The goal is a surface energy of 1.72 J/m², within 0.06 J/m², among 13 films that contain copper. The candidates are calculated one by one with EAM in LAMMPS 22 Jul 2025. From previous calculations we already know the mean nearest-neighbour distance of each candidate. These values are listed here.

| candidate | crystal structure | film | mean nearest-neighbour distance (Å) |
|---|---|---|---|
| CuAu2(001) | C2/c | 9.1 Å | 2.6394 |
| CoCu(100) | C2/m | 16.2 Å | 2.4988 |
| Al3Cu(010) | C2/m | 8.4 Å | 2.6834 |
| Ni2Cu5(100) | C2/m | 11.9 Å | 2.4935 |
| NiCu(11-20) | R-3m | 3.8 Å | 2.4901 |
| Al2Cu(10-10) | P-3m1 | 12.3 Å | 2.6516 |
| CuPt2W(110) | P4/mmm | 7.8 Å | 2.6814 |
| AlCu3(010) | P2_1/m | 5.4 Å | 2.5087 |
| CoCu2Ag(11-20) | P3m1 | 3.9 Å | 2.5050 |
| TiAl4Cu(010) | Amm2 | 7.9 Å | 2.7481 |
| CuAg(11-20) | P3m1 | 6.9 Å | 2.5621 |
| Cu6Ag(001) | C2/m | 11.5 Å | 2.5413 |
| TiCu(11-20) | WC type | 4.1 Å | 2.6492 |

Among films that contain copper, a larger mean nearest-neighbour distance has mostly gone together with a lower surface energy in earlier results. We use this to choose the next candidate.

The first candidate is Cu6Ag(001), and its surface energy comes out as 1.65 J/m². Because the result is too low, we choose AlCu3(010) next, whose mean nearest-neighbour distance of 2.5087 Å is smaller. Its value is 1.50 J/m². Contrary to the rule of thumb, AlCu3(010) takes us further from the target, which shows that the mean nearest-neighbour distance alone does not decide the outcome. We carry on from here. Because the result is too low, we choose Ni2Cu5(100) next, whose mean nearest-neighbour distance of 2.4935 Å is smaller. Its value is 2.54 J/m². The target lies below this value. The next crystal should have a larger mean nearest-neighbour distance, and CoCu2Ag(11-20), at 2.5050 Å, is chosen. Its result is 1.55 J/m². Below target. A candidate with a smaller mean nearest-neighbour distance is taken: CoCu(100), mean nearest-neighbour distance = 2.4988 Å, giving 1.71 J/m². That matches the target of 1.72 J/m² closely enough, and this crystal is the one the search was after.